Among 10 crystals of space group C2/m we look for a crystal whose density of states near the Fermi level is 0.30 states/eV per atom to within 0.02 states/eV per atom. Each candidate is calculated separately with PBEsol, using GPAW 26.7.0. The structures were not relaxed with the method used here but were obtained earlier with r2SCAN.

The search is guided by the mean atomic mass, which is known for all candidates:

| candidate | mean atomic mass (u) |
|---|---|
| Nb3Mo4 | 95 |
| Nb2S5 | 49 |
| Zn5Te3Se2 | 87 |
| AlCu | 45 |
| Ti3Mo4 | 75 |
| Ge3C | 57 |
| WP2 | 82 |
| Al6Cu2Rh | 44 |
| Ta3Mo4 | 132 |
| Ta4VC5 | 83 |

Earlier results for crystals of space group C2/m show that those with a higher mean atomic mass mostly have a higher density of states near the Fermi level. This guides the choice of candidates.

For Ta4VC5, chosen first, the result is 0.35 states/eV per atom. The value is too high. Moving to a lower mean atomic mass, we calculate Ti3Mo4, whose mean atomic mass is 75 u, and obtain 1.12 states/eV per atom. The rule of thumb fails for Ti3Mo4, whose result moved away from the target. The mean atomic mass is a guide, not a complete description, and further candidates are needed. A candidate with a lower mean atomic mass should bring the value down. The next one is Al6Cu2Rh, whose mean atomic mass is 44 u, and it gives 0.29 states/eV per atom. The search ends here after three runs: this crystal meets the target.